Exercise: screening crystals of three elements for a chosen mean nearest-neighbour distance

Using SevenNet-0 in SevenNet 0.13.0, I calculate the mean nearest-neighbour distance of 14 crystals of three elements one by one until one comes to 1.9016 Å, within 0.0300 Å. The mean atomic mass is known for all candidates. The table below shows it.

| candidate | mean atomic mass (u) |
|---|---|
| Sr3SiO (Pnma) | 61.4 |
| LiMg14Sn (Amm2) | 29.1 |
| MgPb2F6 (P-3m1) | 61.4 |
| Co3Ni3Pd (R3m) | 65.6 |
| MnFe3Ni12 (P4/mmm) | 57.9 |
| VFeNi6 (Cmmm) | 57.4 |
| TaZnO3 (cubic perovskite) | 58.9 |
| Si7GeC8 (Cm) | 22.8 |
| Ti2CuRu (P4/mmm) | 65.1 |
| MgCoAu (Amm2) | 93.4 |
| RuMoN2 (R-3m) | 56.3 |
| GaFeF5 (Immm) | 31.5 |
| Ta4Al11Ni (C222) | 67.5 |
| Sc3AlN4 (C2/m) | 27.2 |

I choose the candidates using a trend from earlier results: among crystals of three elements, the mean nearest-neighbour distance is mostly larger where the mean atomic mass is higher.

I start with Ti2CuRu. The calculation gives 2.6715 Å. I need a lower value, so I go to a crystal with a lower mean atomic mass. For Si7GeC8, with 22.8 u, I get 1.8971 Å. This is the crystal I was after, which ends the search.